I want to find the strain along [001] under uniaxial stress at which ZrW3Se8 (Pmm2) has a density of 8.572 g/cm³, within 0.005 g/cm³. For this, I run PBE+D3(BJ) calculations in GPAW. The set of settings I can compute is fixed to -1, -0.5, 0, +0.5 and +1 %, and no other setting can be checked.

At +0.5 %, the first calculation yields 8.489 g/cm³. The result so far is too low. Since stretching a crystal usually lowers its density, I move to -0.5 %, which gives 8.545 g/cm³. I estimate the target at about -0.98 % with a straight line through the previous two runs. Running at -1 %, the nearest setting, I obtain 8.572 g/cm³. This is close enough to 8.572 g/cm³, so no further run is needed.

The table below lists all runs described above, in the order in which I made them.

```
strain (%)  density (g/cm³)
0.5                   8.489
-0.5                  8.545
-1                    8.572
```